We have 16 films that contain magnesium, and we want to find one with an ionisation energy of 4.932 eV, within 0.080 eV. The ionisation energy is calculated with PBE in CP2K, one candidate at a time. Before these calculations, the crystal structures had been relaxed with PBEsol.

Earlier calculations give us the band gap of every candidate. These values are collected in the following table.

| candidate | crystal structure | film | band gap (eV) |
|---|---|---|---|
| Li3Mg4CuN4(101) | – | 12 Å, Cu at the surface | 1.25 |
| MgZr2O5(001) | Cmcm | 10.4 Å | 3.87 |
| MgTa2O6(001) | P4_2/mnm | 18.4 Å | 2.79 |
| Mg2SnS3(010) | Immm | 11.0 Å | 1.67 |
| CaLi4MgSi2(11-20) | R3m | 6.7 Å | 0.17 |
| MgZn2Te2Se(010) | Imm2 | 6.4 Å | 1.50 |
| CaMgTe2(11-20) | P3m1 | 4.7 Å | 2.23 |
| Mg2Si(111) | antifluorite | 14.6 Å | 0.73 |
| MgZnO2(10-10) | R-3m | 5.2 Å | 0.62 |
| Mg5Zn5Se6O4(11-20) | – | 10 Å, O at the surface | 1.76 |
| Mg3NiC4(010) | Immm | 4.3 Å | 0.63 |
| MgO(10-10) | wurtzite | 5.7 Å | 2.80 |
| Mg3Zn5Sn2O10(11-20) | – | 8 Å, Sn at the surface | 1.89 |
| Mg2CdO3(010) | Immm | 6.7 Å | 1.90 |
| Mg3Cd2O5(010) | Immm | 8.9 Å | 1.64 |
| Mg3Zn5Ni2O10(11-20) | – | 8 Å, Ni at the surface | 0.31 |

Let us use what is already known about films that contain magnesium. For these crystals, earlier results show that a larger band gap mostly comes with a higher ionisation energy, and this helps us decide which candidate to try.

1. First we take Mg2SnS3(010), for which the ionisation energy is 4.657 eV.
2. Too low. So the next pick has a larger band gap. Mg2CdO3(010), with 1.90 eV, gives 4.976 eV.

We can stop here: this crystal meets the target of 4.932 eV.